### The pressure at which As2Te2O (P4/nmm) attains a prescribed mean nearest-neighbour distance

The question considered here is which pressure brings the mean nearest-neighbour distance of As2Te2O (P4/nmm) to 2.488 Å, to within 0.002 Å. It is answered by calculations in CP2K with PBE+D3(BJ). Runs were possible at 0, 2, 4 and 6 GPa only, and the discussion below is confined to these settings.

The first calculation, at 0 GPa, gives 2.503 Å. At 4 GPa, the calculation gives 2.474 Å. This setting was selected because the preceding value was too high and because pressure usually brings the atoms closer together. From the last two runs, a linear estimate gives about 2.1 GPa. Of the available settings, 2 GPa lies closest, and it yields 2.488 Å. With this result, the target of 2.488 Å is met within the tolerance, and the search concludes after three runs.